Calculations with PBEsol in ABINIT, done for one candidate at a time, are used to find which of 11 crystals of four elements has an effective electron mass of 0.614 mₑ, within 0.020 mₑ. For each candidate, earlier calculations provide the band gap:

| candidate | structure | band gap (eV) |
|---|---|---|
| RbMgBO3 | P6_3/mmc | 4.1 |
| RbScHf2O6 | P4/mmm | 1.6 |
| BaCaAsI | Pmm2 | 0.5 |
| CsLiSnN2 | P-4m2 | 0.5 |
| AlGaBN3 | P3m1 | 2.7 |
| Li2TaNbO6 | R-3 | 2.9 |
| InGaZnO4 | R3m | 1.1 |
| SrW2PbO8 | I-4 | 3.5 |
| Ba2ZrPbO6 | P4/mmm | 0.5 |
| NaLu2AgO4 | I-4m2 | 0.3 |
| MgSc4CdO8 | F-43m | 3.6 |

Since earlier results for crystals of four elements show a larger effective electron mass mostly where the band gap is larger, the candidates are chosen with this in mind.

1. Starting with InGaZnO4, the calculation gives 0.186 mₑ.
2. The next candidate, Li2TaNbO6, has a larger band gap (2.9 eV), as the last result was too low. It gives 0.614 mₑ.

With this crystal found, the search is complete after two runs.